This section seeks, among 9 crystals of space group R3m, a crystal whose density of states near the Fermi level equals 0.39 states/eV per atom to within 0.02 states/eV per atom, with each candidate calculated in turn using rMS-RPBEl as implemented in VASP 6.6.1. The crystal structures used in these calculations had previously been relaxed with r2SCAN. The table below lists the candidates together with their mean atomic mass, which is already known.

| candidate | mean atomic mass (u) |
|---|---|
| Sr2LiPt | 94.32 |
| Sr2AgPt | 119.55 |
| AlGa4As4N | 61.96 |
| CoNiPtSi3 | 66.16 |
| Sr2ZnPt | 108.93 |
| Ta2Nb2VC5 | 65.87 |
| Ga4SbAs4N | 71.43 |
| Sr2CdPt | 120.68 |
| Sr2HgPt | 142.73 |

Among crystals of space group R3m, a higher mean atomic mass has mostly gone together with a higher density of states near the Fermi level in earlier results, which provides a guide for the search.

The first crystal calculated is Sr2ZnPt, which gives 0.56 states/eV per atom. The result is too high, so a candidate with a lower mean atomic mass is needed, and Sr2LiPt, at 94.32 u, gives 0.64 states/eV per atom. The result for Sr2LiPt moved away from the target, contrary to the rule of thumb, which shows that the mean atomic mass is not all that counts. The search nevertheless continues. Because the value exceeds the target, Ta2Nb2VC5 is tried next, since its mean atomic mass of 65.87 u is lower. It returns 0.38 states/eV per atom. It follows that this is the crystal being looked for, found after three runs.